**Searching over biaxial strain in the (001) plane for a target volume per atom in In2BP3 (I-4m2)**

Here we search for one setting. What biaxial strain in the (001) plane brings the volume per atom of In2BP3 (I-4m2) to 19.1 Å³? We accept any result within 0.1 Å³. The runs use VASP with PBEsol. The answer must come from the settings we can actually run. Those are -3.6, -2.4, -1.2 and 0 %, and only those.

The first run is at -2.4 %. It gives 19.5 Å³.
So far the value is too high. Since stretching a crystal usually gives it more volume, the search moves to -3.6 %. That run gives 19.2 Å³.
This is within the tolerance, and the search ends. In total we made two runs.